Pressure required for a target lattice parameter a in Ti3NbSi2Ge2 (Pmmm)

This search looks for the pressure that gives Ti3NbSi2Ge2 (Pmmm) a lattice parameter a of 3.608 Å, with a tolerance of 0.003 Å. All runs use PBE in CP2K 2026.2. The available settings are limited to 0, 2.5, 5 and 7.5 GPa.

A first calculation at 0 GPa yields 3.661 Å. It is known that pressure usually shortens the lattice parameters. The value so far being too high, 2.5 GPa was chosen next and gave 3.642 Å. By a straight line through the two latest values, the target lies at about 7.0 GPa. At 7.5 GPa, the nearest setting, the result is 3.607 Å. This meets the target of 3.608 Å within the tolerance, and the search stops after three runs.